Searching crystals that contain magnesium for a chosen band gap

Which of these 9 crystals that contain magnesium reaches a band gap of 3.21 eV? A miss of up to 0.10 eV is allowed. We compute the band gap of one candidate after another, using PBEsol in FLEUR MaX-R8.1. The calculations used structures already relaxed with a different method, r2SCAN. The known values of mean atomic mass for the candidates are as follows.

```
candidate	mean atomic mass (u)
MgZn3O4 (Amm2)	35.6
SrMg2Sb2 (P-3m1)	76.0
CaMg2As2 (P-3m1)	47.7
MgZnO2 (Pmc2_1)	30.4
MgS (wurtzite)	28.2
Mg4Ag3Au (Im-3m)	77.2
MgW2O6 (P-31m)	54.2
MgZnCu6 (P4/mmm)	58.9
MgAl2SnO6 (R32)	29.3
```

For crystals that contain magnesium, earlier results link mean atomic mass and band gap. Where the mean atomic mass is higher, the band gap is mostly smaller. That steers the search.

1. First up is Mg4Ag3Au, with a result of 0.00 eV.
2. Too low. The next candidate should have a lower mean atomic mass. We take MgS (28.2 u), which gives 3.32 eV.
3. Drawing a straight line through the last two results suggests a mean atomic mass of about 29.8 u. Next is MgAl2SnO6, which comes nearest with 29.3 u. It returns 1.68 eV.

The search ends here without a match. The results so far and the rule behind the search suggest that the wanted crystal should have a mean atomic mass between 28.2 u and 29.3 u. None of the untried candidates falls in that range. The closest result was that of MgS, at 3.32 eV.